For MoS2 (R3m), which share of S replaced by As brings the maximum gap near the Fermi level to 0.77 eV, within 0.02 eV? We calculate it with r2SCAN+rVV10, using VASP 6.6.1. Structure relaxation was done first, with r2SCAN+D3(BJ), and the values here build on those structures. Only 0, 3.12, 5.56 and 12.5 % are possible settings for a run here.

The first calculation is at 3.12 %, and it gives 0.87 eV.

Too high, and with a single point the direction is unclear. A second run at 12.5 % gives 0.53 eV.

A linear estimate through the last two runs points to about 5.9 %. We run the nearest setting, 5.56 %, and obtain 0.76 eV.

This is close enough to 0.77 eV, within the tolerance. The search ends after three runs.